The task is to find which of 11 crystals that contain arsenic has a band gap of 1.00 eV, within 0.20 eV. The band gap is calculated for one candidate at a time, with G0W0@PBE in VASP. The crystal structures had been relaxed with LDA before these calculations. The candidates and their known mean atomic mass are listed below.

```
candidate,structure,mean atomic mass (u)
Al3In2As5,R3m,68.52
Ga2AsP,P-4m2,61.34
Ga4AsP3,Amm2,55.84
Ga4AsP3,Pmm2,55.84
SrAs2O6,P-31m,37.05
LiBeAs,P4/nmm,30.29
LaAsO4,I4_1/amd,46.30
In3AsP2,I-4m2,80.22
Ga3AsP2,I-4m2,57.67
Al3AsP2,I-4m2,36.30
RuAs2,Pnnm,83.64
```

Within crystals that contain arsenic, the band gap is mostly smaller where the mean atomic mass is higher. This rule from earlier results directs the search.

Ga3AsP2 is calculated first. It gives 1.95 eV. This result is too high. A crystal with a higher mean atomic mass is therefore next. This is Al3In2As5, with a mean atomic mass of 68.52 u. It gives 1.52 eV. A straight line through the last two results puts the target at a mean atomic mass of about 81.64 u. Among the remaining candidates, In3AsP2 comes nearest, at 80.22 u. It gives 0.95 eV. This is within the tolerance. This crystal is the one sought.